This work finds, by PBEsol calculations with SIESTA, the strain along [0001] under uniaxial stress for which the density of GaCuPCl (R3m) equals 4.10 g/cm³ to within 0.01 g/cm³. We considered exclusively the values 0, +1.5, +3 and +4.5 %.

A first calculation at +4.5 % returns 3.99 g/cm³. At this stage the result is too low. It is known that stretching a crystal usually lowers its density. The search therefore moves to +1.5 %, which yields 4.06 g/cm³. Following a straight line through the latest pair of runs points to roughly −0.2 %. The calculation at 0 % returns 4.10 g/cm³. Agreement with the target of 4.10 g/cm³ is within the tolerance, which concludes the search after three runs.